To find the pressure giving Co2PF (R-3m) a density of 7.01 g/cm³ (tolerance 0.01 g/cm³), a series of PBEsol calculations was carried out in Quantum ESPRESSO 7.5. Calculations are available only at 0, 2, 4 and 6 GPa.

The initial calculation, at 6 GPa, returns 7.15 g/cm³.
At this stage the result is too high. It is known that pressure raises the density, so the search moved to 4 GPa, which gave 7.08 g/cm³.
On a linear estimate from the two latest runs, the target lies near 2.0 GPa. The nearest setting is 2 GPa, giving 7.00 g/cm³.
As this is within the tolerance around the target, the search ends.

All runs described above are listed below in the order in which they were carried out.

| pressure (GPa) | density (g/cm³) |
|---|---|
| 6 | 7.15 |
| 4 | 7.08 |
| 2 | 7.00 |